### Control of the lattice parameter b of Nb3W3C5 (Cm) by way of the share of Nb replaced by Ta

For Nb3W3C5 (Cm), the lattice parameter b is to be brought to 9.2406 Å, within 0.0010 Å, by varying the share of Nb replaced by Ta. Calculations with PET-OMAD-S in UPET 0.3.1 supply the values. Runs can be performed at 0, 33.3, 66.7 and 100 % and at no other settings.

Starting at 66.7 %, the calculation returns 9.2239 Å.

This is too low, and one run does not show which direction to take. A second run at 33.3 % gives 9.2298 Å.

The target has not yet been reached in this direction, so 0 %, further along, is tried next and gives 9.2407 Å.

This meets the tolerance. The search is complete.